Task: find the pressure that gave YAl5N6 (P-3m1) a mean nearest-neighbour distance of 2.0609 Å, to within 0.0020 Å. The calculations were done with r2SCAN in GPAW. Runs could be carried out only at 0, 4, 8 and 12 GPa, so the search was restricted to these settings.

At 0 GPa, the first calculation gave 2.0816 Å. The result so far was too high. Since pressure usually brings the atoms closer together, the next run used 4 GPa, which gave 2.0703 Å. The linear estimate from the last two runs was about 7.3 GPa. The closest setting available was 8 GPa, and it gave 2.0596 Å. This fell within the tolerance, so the search was complete after three runs.